Candidates: 9 crystals that contain zinc. The effective hole mass of each is calculated in turn with MS2 in GPAW 26.7.0 until one reaches 0.315 mₑ within 0.007 mₑ.

Known band gaps of the candidates, from earlier calculations, are as follows.

```
candidate     structure  band gap (eV)
ZnCdSeS             R3m          1.483
MgZnSeS            P3m1          2.217
Zn5CdSe2S4         P3m1          1.736
ZnSiAs2           I-42d          1.376
ZnSe        zinc blende          1.683
ZnSe           wurtzite          1.731
MgZnSe2            P3m1          2.085
ZnTe        zinc blende          1.608
Zn4TeSeS2            Cm          1.280
```

Within crystals that contain zinc, earlier results link a larger band gap to a larger effective hole mass in most cases. The selection relies on this. First run: ZnSiAs2, giving 0.200 mₑ. The result is below the target, so the next candidate has a larger band gap: ZnSe (zinc blende), at 1.683 eV. It gives 0.267 mₑ. Since the value falls short of the target, Zn5CdSe2S4 is chosen next for its larger band gap of 1.736 eV. Result: 0.396 mₑ. The result is above the target, so the next candidate has a smaller band gap: ZnSe (wurtzite), at 1.731 eV. It gives 0.315 mₑ. This crystal is the one sought. The search is complete.